Here the goal is a density of 5.801 g/cm³ for ZnCu2SnO4 (P-3m1), to within 0.005 g/cm³, by adjusting the biaxial strain in the (0001) plane. I did the calculations with SevenNet-0 in SevenNet 0.13.0. My runs are limited to -1.5, -1, -0.5 and 0 %, with nothing in between.

At 0 % the first calculation gives 5.696 g/cm³. The result so far is too low, and stretching a crystal usually lowers its density. That points to -1 %, and the run there gave 5.765 g/cm³.

The straight line through the last two results hits the target around -1.52 %. The closest setting is -1.5 %, and that gives 5.799 g/cm³. This is close enough to 5.801 g/cm³, so no further runs were needed.